The question addressed here is which biaxial strain in the (001) plane gives Sr2ZrO4 (I4/mmm) a minimum direct gap of 3.236 eV, with a tolerance of 0.010 eV. The answer is obtained from RPBE calculations in VASP 6.6.1. The set of admissible settings is restricted to 0, +0.8, +1.6 and +2.4 %.

An initial calculation at 0 % yields 3.381 eV. With the first run placed at the limit of the range and its value above the target, the choice of direction is fixed. The workflow proceeds to +0.8 %, for which the result is 3.322 eV.

A straight line through the last two runs reaches the target at about +1.97 %. The nearest available setting is +1.6 %, which gives 3.266 eV. The straight line through the two latest results crosses the target at about +2.03 %. Accordingly, the next run is made at +2.4 %, the closest available setting. It gives 3.215 eV. The target of 3.236 eV lies between the results for +1.6 % and +2.4 %, which are neighbouring settings, but neither result is within the tolerance. The closer of the two is +2.4 %, with 3.215 eV. Linear interpolation between the two results places the target at about +2.07 %.